Finding the biaxial strain in the (001) plane at which AlGa2As2P (Imm2) reaches a target minimum direct gap

At which biaxial strain in the (001) plane does the minimum direct gap of AlGa2As2P (Imm2) reach 2.081 eV, within 0.005 eV? We answer this with mBJ calculations in VASP. The structures used here come from an earlier relaxation with PBE. The choice is limited to -1, -0.5, 0, +0.5 and +1 %. A run at a setting in between is not possible.

At +1 %, the first run gives 1.987 eV. The first run used the setting at one end of the range, and its result was too low. Only settings on one side remain. The next run uses +0.5 % and gives 2.012 eV. We draw a straight line through the last two results. It meets the target near -0.88 %. We run at -1 %, the closest setting, and get 2.080 eV. The value matches 2.081 eV within the tolerance, and no further run is needed.